# Target in-plane stress of LaLuTaNbO8 (P2): scan over biaxial strain in the (010) plane

Calculations with PBEsol in VASP 6.6.1 were run for LaLuTaNbO8 (P2) to find the biaxial strain in the (010) plane giving an in-plane stress of 5.977 GPa, within 0.600 GPa. Runs could be carried out only at -2, -1, +1 and +2 %.

At -2 %, the first calculation gave -6.671 GPa.

The result was too low, and it is known that more stretching needs more tensile stress. The search therefore moved to +1 %, which gave 3.042 GPa.

A linear estimate from the last two runs put the target at about +1.9 %, so we ran at +2 %, the closest setting available. It gave 5.840 GPa.

That result was close enough to 5.977 GPa, so the search stopped after three runs.